### Tuning the mean nearest-neighbour distance of CuAuSnBi (P3m1) by biaxial strain in the (11-20) plane

Using the unnamed code with PBE, I looked for the biaxial strain in the (11-20) plane at which the mean nearest-neighbour distance of CuAuSnBi (P3m1) came to 2.748 Å, allowing a deviation of 0.002 Å. The calculations could only be run at -2, -1, 0, +1 and +2 %.

The first run, at +2 %, gave 2.756 Å.

Since stretching a crystal usually moves its atoms apart and the current value was too high, the next run went to 0 %. That run gave 2.738 Å.

From a linear estimate based on the last two runs, the target lay at about +1.1 %. I used +1 %, the nearest setting available, and got 2.748 Å.

With that run inside the tolerance, the search was complete after three runs.

Below is the full list of runs, in the same order as they were made.

```
strain (%),mean nearest-neighbour distance (Å)
2,2.756
0,2.738
1,2.748
```